Matching a required surface energy within films that contain chromium

For 11 films that contain chromium, the surface energy is computed one by one with SevenNet-l3i5 using SevenNet 0.13.0, until a value of 1.5 J/m² within 0.1 J/m² is found. Values of the mean nearest-neighbour distance are available for all candidates from earlier calculations. They are set out in the following table.

| candidate | crystal structure | film | mean nearest-neighbour distance (Å) |
|---|---|---|---|
| CrTe(001) | rock salt | 8.6 Å | 2.7837 |
| CrAlMo(110) | I4mm | 8.8 Å | 2.5316 |
| CrFeAs2(010) | Pmc2_1 | 12.1 Å | 2.3304 |
| NbCr2WN2(100) | P4/nmm | 7.5 Å | 1.9939 |
| CrB4(110) | Immm | 7.3 Å | 1.7687 |
| CrSi2(110) | I4/mmm | 4.3 Å | 2.4403 |
| CrMoCN(11-20) | P3m1 | 7.0 Å | 1.9120 |
| CrWSi4(100) | C2/m | 15.3 Å | 2.5342 |
| Cr2C(10-10) | P-3m1 | 4.9 Å | 1.9480 |
| CrSb(11-20) | NiAs type | 4.0 Å | 2.6838 |
| CrCS(100) | Pmn2_1 | 4.3 Å | 1.7875 |

The choice is guided by earlier results for films that contain chromium, in which the surface energy is mostly lower where the mean nearest-neighbour distance is larger. The first candidate is CrFeAs2(010), and its surface energy comes out as 1.8 J/m². As the value lies above the target, CrSi2(110) is selected, having a larger mean nearest-neighbour distance of 2.4403 Å. It gives 1.7 J/m². A straight line through the last two results puts the target at a mean nearest-neighbour distance of about 2.6601 Å. Of the remaining candidates, CrSb(11-20) comes nearest (2.6838 Å) and gives 0.6 J/m². A straight line through the last two results puts the target at a mean nearest-neighbour distance of about 2.4846 Å. Of the candidates left, CrAlMo(110) comes nearest, at 2.5316 Å. It gives 1.9 J/m². By a straight line through the last two points, the target lies near a mean nearest-neighbour distance of 2.5784 Å. CrWSi4(100), with 2.5342 Å, comes closest and gives 1.5 J/m². This is the crystal that was sought, and the search ends after five runs.